## Matching a required surface energy within a set of films that contain indium

The question considered is which of 13 films that contain indium reaches a surface energy of 0.629 J/m², with a tolerance of 0.030 J/m². The surface energy is computed candidate by candidate, with MACE-MPA-0+D3(BJ) in MACE 0.3.16.

The table below lists, for each candidate, the mean nearest-neighbour distance obtained in earlier calculations.

| candidate | crystal structure | film | mean nearest-neighbour distance (Å) |
|---|---|---|---|
| In5SbAs2P2(100) | Imm2 | 4.4 Å | 2.5820 |
| InAgS2(110) | I-42d | 4.1 Å | 2.4389 |
| ScInO3(11-20) | R3c | 8.1 Å | 2.0631 |
| GaInS3(11-20) | R3c | 9.5 Å | 2.3340 |
| Ga2InAs2P(100) | Imm2 | 4.0 Å | 2.4099 |
| In5Sb2AsP2(11-20) | R3m | 6.5 Å | 2.6178 |
| InSb(11-20) | wurtzite | 9.4 Å | 2.8247 |
| GaInP2(11-20) | P3m1 | 6.0 Å | 2.3863 |
| InS(001) | Pnnm | 3.9 Å | 2.5539 |
| Al2In2PN3(010) | Cm | 3.5 Å | 1.9316 |
| AlGaInAs3(11-20) | P3m1 | 6.2 Å | 2.4689 |
| InP(10-10) | wurtzite | 3.6 Å | 2.5132 |
| ScInCu2O4(010) | C2/m | 4.9 Å | 1.8956 |

In earlier results for films that contain indium, the surface energy was mostly lower when the mean nearest-neighbour distance was larger. This tendency is used to select among the candidates. The first calculation, for Ga2InAs2P(100), yields 0.711 J/m². To bring the result down, a crystal with a larger mean nearest-neighbour distance is chosen, namely AlGaInAs3(11-20) at 2.4689 Å, and it yields 0.756 J/m². Against the guiding tendency, the value for AlGaInAs3(11-20) is further from the target. The search continues, taking this into account, since the mean nearest-neighbour distance is not decisive on its own. As the result exceeds the target, the next candidate should have a larger mean nearest-neighbour distance. InS(001), with 2.5539 Å, yields 0.286 J/m². On a straight line through the last two points, the target corresponds to a mean nearest-neighbour distance of approximately 2.4919 Å. The nearest remaining crystal, InP(10-10) (2.5132 Å), gives 0.627 J/m². This value lies within the tolerance, which identifies the crystal sought. The search stops after four runs.